## Screening films that contain gallium for a target electron affinity

Which of 10 films that contain gallium has an electron affinity of 3.870 eV, to within 0.040 eV? The electron affinity is calculated with PBEsol in Quantum ESPRESSO 7.5, one candidate at a time. The following table lists the band gap of the candidates, as found in earlier calculations.

| candidate | crystal structure | film | band gap (eV) |
|---|---|---|---|
| NbGaO4(001) | C2/m | 18.9 Å | 3.39 |
| Ga3Sb2P(11-20) | P3m1 | 4.2 Å | 1.23 |
| Ga2In3As3P2(11-20) | R3m | 4.1 Å | 1.60 |
| AlGa4As5(100) | I-4 | 13.5 Å | 0.81 |
| AlGa2P3(11-20) | P3m1 | 3.9 Å | 1.90 |
| Ga2In3P5(100) | I-4m2 | 6.0 Å | 0.31 |
| GaIn2N3(11-20) | P3m1 | 6.8 Å | 0.75 |
| GaAl3N4(11-20) | P3m1 | 7.8 Å | 2.40 |
| GaB2N3(100) | Imm2 | 6.8 Å | 2.03 |
| Ga2O3(0001) | R-3c | 13.4 Å | 2.81 |

We are guided by earlier results for films that contain gallium: within this group, a larger band gap mostly goes with a smaller electron affinity. The search opens with GaAl3N4(11-20), which gives 3.313 eV. The result is below the target. The next candidate should have a smaller band gap, and Ga3Sb2P(11-20), at 1.23 eV, gives 3.849 eV. This is the crystal we were looking for, so the search ends here.